Here we look for the biaxial strain in the (0001) plane at which the minimum direct gap of Ga4TeSe3 (P3m1) equals 0.887 eV, within 0.030 eV, based on HSE06@PBE calculations in GPAW. Each crystal structure had first been relaxed with PBE+D3(BJ), and these calculations build on that. Runs are available only at the following settings: -0.5, 0, +0.5 and +1 %.

The search starts at +0.5 %, which gives 0.966 eV. The value is above the target, and a single run cannot tell the direction. A second run at 0 % gives 1.098 eV.

A straight line through the last two runs reaches the target at about +0.80 %. The nearest available setting is +1 %, which gives 0.829 eV. Between +0.5 % and +1 % there is no available setting, and neither of them comes within the tolerance of the target. The target, 0.887 eV, still lies between their two results. The closer of the pair is +1 %, at 0.829 eV, and a straight-line estimate places the target at about +0.79 %.